Value of pressure giving a required mean nearest-neighbour distance for AuSbS2 (C2/m)

At which pressure does the mean nearest-neighbour distance of AuSbS2 (C2/m) reach 2.6263 Å, within 0.0004 Å? Calculations with PBE in VASP 6.6.1 answer this. The settings open to calculation are 0, 0.5, 1 and 1.5 GPa, and no others.

At 1 GPa the result is 2.6234 Å. The value so far is too low. Since pressure usually brings the atoms closer together, the next run uses 0.5 GPa, which gives 2.6262 Å. The result is within the tolerance, and the search stops.